The question is at which biaxial strain in the (001) plane the density of states near the Fermi level of ZrFe2Si2 (I4/mmm) equals 0.586 states/eV per atom, to within 0.020 states/eV per atom. It is answered by PBEsol calculations carried out in Quantum ESPRESSO. Runs are available only at the following settings: -2.4, -1.2, 0, +1.2 and +2.4 %.

The initial calculation at 0 % yields 0.759 states/eV per atom. Since the value exceeds the target and a single point gives no slope, a run at +1.2 % follows. Result: 0.662 states/eV per atom. The last two results, joined by a straight line, put the target near +2.1 %. The run is made at +2.4 %, the closest available setting, and gives 0.576 states/eV per atom. The tolerance is met. No further runs are made.